Following the width of the top valence band of Ge (diamond) as the pressure changes, up to the target value

We want the pressure at which Ge (diamond) has a width of the top valence band of 3.93 eV, give or take 0.03 eV. To find it we run r2SCAN calculations with the unnamed code. Keep in mind, though, that runs are possible at -2, -1, 0, 1.8, 4.2, 9, 18, 30, 45 and 60 GPa and nowhere in between.

First we try 0 GPa. That gives 4.01 eV. That's above the target. Since one run can't tell us the direction, we add a run at 4.2 GPa, which gives 4.27 eV. A straight line through the last two runs reaches the target at about −1.3 GPa. The nearest setting we can use is −1 GPa, and it gives 3.94 eV. This lands close enough to 3.93 eV, so we are done after three runs.